The question was at which biaxial strain in the (001) plane the volume per atom of Ca2ZnN2 (I4/mmm) reaches 15.74 Å³, to within 0.03 Å³. I've tried to answer it with PET-MAD-S 1.6 calculations in UPET. I should mention that I'm limited to -0.8, 0, +0.8 and +1.6 %, and runs at any other setting aren't possible.

Starting at 0 %, I obtained 15.94 Å³. Because stretching a crystal usually gives it more volume, a value that is too high tells you which side of the range to search. I therefore went to -0.8 % and got 15.73 Å³. That falls within the tolerance, so no further runs were needed. Exactly 15.74 Å³ would, by interpolation between the runs, correspond to about -0.762 %.